### Net spin moment per atom of Ta (bcc) as a function of share of Ta replaced by Fe

Task: find the share of Ta replaced by Fe that brings the net spin moment per atom of Ta (bcc) to 0.320 μB (tolerance 0.070 μB). Method: r2SCAN+rVV10, program: VASP. The crystal structures had been relaxed with PBE beforehand. The calculations are restricted to the settings 25, 50, 75 and 100 %.

Starting at 50 % gives 0.503 μB. Too high. To find the direction, a second run follows at 100 %, with the result 2.609 μB. Wrong direction. The next run, at 25 % on the other side, gives 0.340 μB. This meets the target 0.320 μB within the tolerance. The search ends, having taken three runs.